Dependence of the volume per atom of SiGe (P3m1) on the biaxial strain in the (10-10) plane and choice of a working point

At which biaxial strain in the (10-10) plane does the volume per atom of SiGe (P3m1) reach 21.79 Å³, within 0.05 Å³? This is answered by calculations with PBEsol in GPAW. Within this protocol, a run can be made at each of -1, 0, +1 and +2 %, and at no setting outside this list.

Run 1 is made at 0 %. It gives 21.46 Å³. So far the result is too low. It is known that stretching a crystal usually gives it more volume. The search therefore continues with +2 %, and the calculation returns 22.10 Å³. Assuming a straight-line dependence through the last two runs, the target would be met at about +1.0 %. At +1 %, the nearest available setting, the result is 21.78 Å³. The result lies close enough to the target of 21.79 Å³, and the search stops after three runs.